# Finding the pressure that gives Zn4TeSe3 (P-43m) a target minimum direct gap

The question is which pressure brings the minimum direct gap of Zn4TeSe3 (P-43m) to 1.139 eV within 0.020 eV. I calculate this with PBE in VASP. I can give results for 0, 2, 4 and 8 GPa only, since these are the settings at which runs are possible.

My first run is at 0 GPa and yields 0.945 eV.

The first run uses the setting at one end of the range and gives a value that is too low. Only settings on one side remain, so 4 GPa comes next. It gives 1.144 eV.

This result is within the tolerance, which ends the search after two runs.